### Locating the biaxial strain in the (001) plane that yields a desired density for SrCaTi2O6 (P4mm)

Using Quantum ESPRESSO 7.5 with PBEsol, we search for the biaxial strain in the (001) plane that brings the density of SrCaTi2O6 (P4mm) to 4.429 g/cm³ within 0.009 g/cm³. Runs can be carried out only at 0, +1.2, +2.4 and +3.6 %, with no intermediate settings.

A first calculation at +3.6 % returns 4.369 g/cm³. The value obtained so far is too low. It is known that stretching a crystal usually lowers its density, so the search moves to +2.4 % and obtains 4.435 g/cm³. This value falls inside the tolerance, which concludes the search.